The question was what biaxial strain in the (010) plane brings the volume per atom of YSc6N7 (C2/m) to 12.08 Å³, give or take 0.04 Å³. I searched for the answer with PBE in SIESTA 5.4.2. The settings available to me are -2, -1, 0, +1 and +2 %, and nothing in between.

Starting at 0 %, I got a value of 12.01 Å³. The value so far was too low. Since stretching a crystal usually gives it more volume, I knew which side to go to, and the next run at +2 % gave 12.39 Å³. With 0 % and +2 % on either side of the target, the next run was at +1 %. It gave 12.20 Å³. I ended without a setting that works. 0 % and +1 % are adjacent settings whose results bracket 12.08 Å³, yet both miss the tolerance. 0 % comes closest at 12.01 Å³, and interpolating linearly puts the target near +0.4 %.